Which share of Ti replaced by Hf puts the volume per atom of TiN (WC type) at 11.1 Å³, within 0.1 Å³? Calculations with PBEsol in VASP 6.6.1 settle it. Runs are only available at 0, 33.3, 66.7 and 100 %.

Starting at 100 %: 11.6 Å³.

The value from the first run, at the edge of the available settings, is too high. That leaves one direction only, and 33.3 % gives 10.3 Å³.

A linear estimate from the last two runs points to about 74 %, so I ran the nearest setting, 66.7 %: 11.0 Å³.

That is within the tolerance, so the search stops here.